Among 11 crystals that contain gallium, a crystal with a minimum direct gap of 0.90 eV, within 0.06 eV, is sought. Candidates are calculated one after the other with r2SCAN in VASP. The crystal structures had been relaxed with r2SCAN+D3(BJ) before these calculations were made. For all candidates, the mean atomic mass is known in advance. The values are given in the following table.

```
candidate    structure  mean atomic mass (u)
GaSe            P6_3mc                 74.35
GaB3N4            C2/m                 19.77
GaSe              C2/m                 74.35
GaBi5Te5Se4       P3m1                137.90
GaIn3Te2S2        P3m1                 91.69
Ga4TeSe3            Cm                 80.43
GaIn5Te3Se3         Cm                105.29
GaIn2Se3            P1                 89.38
Ga4In4Se7S        P3m1                 82.69
GaB3N4            Imm2                 19.77
Ga4Te3Se          P3m1                 92.58
```

The selection is guided by a trend seen in earlier results for crystals that contain gallium: where the mean atomic mass is higher, the minimum direct gap is mostly smaller.

A first calculation was made for Ga4Te3Se, giving 0.73 eV. The value is too low. The search moves to a lower mean atomic mass. For Ga4TeSe3, with 80.43 u, the result is 1.13 eV. A linear estimate from the last two results places the target near a mean atomic mass of 87.42 u. The closest remaining candidate is GaIn2Se3, at 89.38 u, for which 0.99 eV was obtained. According to a straight line through the last two results, a mean atomic mass of about 95.13 u is needed. The nearest remaining candidate, GaIn3Te2S2 (91.69 u), gave 0.88 eV. Since this crystal meets the target, it is taken as the result of the search, which required four runs.